At which share of Se replaced by S does the lattice parameter a of InCuSe2 (I-42d) equal 5.64 Å, within 0.01 Å? PET-OMat-S calculations in UPET 0.3.1 are used to answer this. Runs are available at 0, 25, 50, 75 and 100 % and at no intermediate or further settings.

The run at 50 % is the first and gives 5.72 Å.

This is too high. Since one run does not show which direction to go, a second run is made at 75 %. It gives 5.64 Å.

The result is within the tolerance, which ends the search. In total, two runs were needed.